This section seeks the strain along [1-100] under uniaxial stress that brings the mean nearest-neighbour distance of ZrHf4CN4 (R3m) to 2.2676 Å within 0.0002 Å, using a series of PBE calculations in VASP 6.6.1. The set of settings at which calculations were possible is limited to -1.2, 0, +1.2 and +2.4 %.

A first run is made at 0 %, giving 2.2665 Å. At this stage the result is too low. It is known that stretching a crystal usually moves its atoms apart, and the search therefore moves to +2.4 %. This setting gives 2.2675 Å. This lies within the tolerance around the target of 2.2676 Å, and the search ends after two runs.